# Search over pressure for a set density of NaLiAs2F12 (R-3m)

Target: a density of 3.060 g/cm³ for NaLiAs2F12 (R-3m), within 0.020 g/cm³. To get there, the pressure is changed and each run is calculated in VASP 6.6.1 with PBE. Calculations are limited to 0, 1.5, 3, 4.5 and 6 GPa.

The first setting tried is 0 GPa, which gives 2.726 g/cm³. So far the value is too low. Known from physics: pressure raises the density. Next run uses 3 GPa and gives 2.969 g/cm³. Drawing a straight line through the two latest results points to roughly 4.1 GPa. At 4.5 GPa, the nearest setting, the value is 3.061 g/cm³. That is within the tolerance of the target, so the search stops here.